Which of 11 crystals of space group C2/m has a density of 7.809 g/cm³ within 0.400 g/cm³? The density is calculated with PW91 in SIESTA 5.4.2, one candidate at a time. The table gives the known mean atomic mass of each candidate.

| candidate | mean atomic mass (u) |
|---|---|
| Cd2Au3 | 163.1 |
| Cr3S4 | 40.6 |
| ZrTiZn2O6 | 36.6 |
| Al2PtRh | 88.0 |
| AlRuSb2O6 | 46.8 |
| CuAu3Sn4 | 141.2 |
| Pb8Se5S3 | 134.3 |
| BaMoP2O8 | 35.3 |
| Li2ZrNiO4 | 28.5 |
| AgPt2Ir | 172.6 |
| Li2Al3AuO6 | 32.3 |

The choice uses the trend found earlier for crystals of space group C2/m: a higher mean atomic mass mostly comes with a higher density.

The first candidate, CuAu3Sn4, gives 10.189 g/cm³. Since the result is too high, we turn to a lower mean atomic mass and take Pb8Se5S3 (134.3 u). It gives 7.605 g/cm³. This result is within tolerance of the target, so this is the crystal sought.